### Data for crystals of space group Pm-3m: locating a given transverse speed of sound

This section records a search among 12 crystals of space group Pm-3m for one with a transverse speed of sound of 2.1 km/s, with a tolerance of 0.1 km/s. Candidates are calculated one after another with MACE-MPA-0 using MACE 0.3.16.

For every candidate, the mean atomic mass is known in advance:

| candidate | mean atomic mass (u) |
|---|---|
| Sc4O | 39.2 |
| Ba3EuO4 | 78.5 |
| Ca3PN | 33.0 |
| Ta3NbC4 | 85.5 |
| TiNb3C4 | 46.8 |
| BaCd3O4 | 67.3 |
| LaB6 | 29.1 |
| Sc4CN3 | 29.2 |
| Lu3MgO | 113.0 |
| BaEu3O4 | 82.2 |
| Sc3AlO | 35.6 |
| Ca4Se3O | 51.7 |

Among crystals of space group Pm-3m, a higher mean atomic mass has mostly gone with a lower transverse speed of sound in earlier results, and the choice of candidates is guided by this.

Beginning with TiNb3C4, the result is 5.2 km/s. Too high, so the search moves to a higher mean atomic mass. Lu3MgO, at 113.0 u, yields 2.1 km/s. Being within the tolerance, this crystal satisfies the search, and no further candidates are examined.